Among 12 crystals of space group R3m, we seek one with a minimum direct gap of 1.50 eV ± 0.05 eV, computing candidates in turn with LDA using SIESTA. The calculations use structures previously relaxed with PBE+D3(BJ). Already known for all candidates is the mean atomic mass, shown below.

| candidate | mean atomic mass (u) |
|---|---|
| W2SeS3 | 90.47 |
| Ga2SeS | 62.62 |
| ScSb3Te2Se4 | 98.13 |
| LiInPBr | 58.16 |
| GaIn3Se2S2 | 79.53 |
| LiInPI | 69.91 |
| BiSbS3 | 85.38 |
| YInSe2S | 78.75 |
| LiYPCl | 40.57 |
| ZnSnSe2 | 85.51 |
| ZrCl2 | 54.04 |
| Y4Te3S3 | 83.46 |

Guided by earlier results, in which crystals of space group R3m with a higher mean atomic mass mostly show a smaller minimum direct gap, the search proceeds accordingly. The calculation begins with LiYPCl and yields 2.19 eV. Too high. A higher mean atomic mass is needed, so Ga2SeS (mean atomic mass 62.62 u) is calculated, giving 0.95 eV. Linear estimation suggests a mean atomic mass of about 52.84 u. Among those left, ZrCl2 (54.04 u) is closest, with a result of 1.48 eV. The search stops here: this is the crystal sought.